Target: a volume per atom of 11.97 Å³ for SrTiO3 (P4/mbm), within 0.02 Å³. The biaxial strain in the (110) plane is varied in rigid-ion Morse runs with LAMMPS 22 Jul 2025. Settings are limited to -1.6, -0.8, 0, +0.8 and +1.6 %.

Starting at 0 % gives 12.07 Å³.

Stretching a crystal usually gives it more volume. With the current value too high, the next setting is −0.8 %, which yields 11.98 Å³.

That is close enough to the target of 11.97 Å³, and the search stops after two runs.